### Strain along [001] under uniaxial stress and the maximum zone-centre phonon frequency without LO shift of TaNO (P2_1/c)

Question: at which strain along [001] under uniaxial stress does the maximum zone-centre phonon frequency without LO shift of TaNO (P2_1/c) reach 810.52 cm⁻¹, within 0.80 cm⁻¹? Answered by calculations with PBE in the unnamed plane-wave code. Given: calculations can be carried out at -3.6, -2.4, -1.2 and 0 % and at no intermediate or further setting.

Starting at 0 %: 808.55 cm⁻¹. The starting setting was at one end of the range, and it fell short. Hence only settings on the opposite side are left, and -2.4 % is tried next, giving 819.14 cm⁻¹. The results at -2.4 % and 0 % lie on either side of the target. At -1.2 %, between the two: 812.75 cm⁻¹. The available settings do not reach 810.52 cm⁻¹ within the tolerance. The bracketing neighbours are -1.2 % and 0 %, and the closer of the two is 0 %, with 808.55 cm⁻¹. Joining the two results by a straight line, the target corresponds to about -0.6 %.